For Hf2Ti2CrC5 (R-3m), I searched for the biaxial strain in the (0001) plane that gives a mean nearest-neighbour distance of 2.174 Å, within 0.002 Å. The runs used PBEsol in VASP. The runs are limited to -2, -1, 0, +1 and +2 %.

At 0 %, the first result is 2.162 Å. The current value is too low. The relevant fact here is that stretching a crystal usually moves its atoms apart. Following it, the next setting is +2 %. That run gives 2.185 Å.

A linear estimate through the last two runs points to about +1.0 %. +1 % is the nearest setting available, and it gives 2.173 Å. That is within the tolerance, so the search stops here.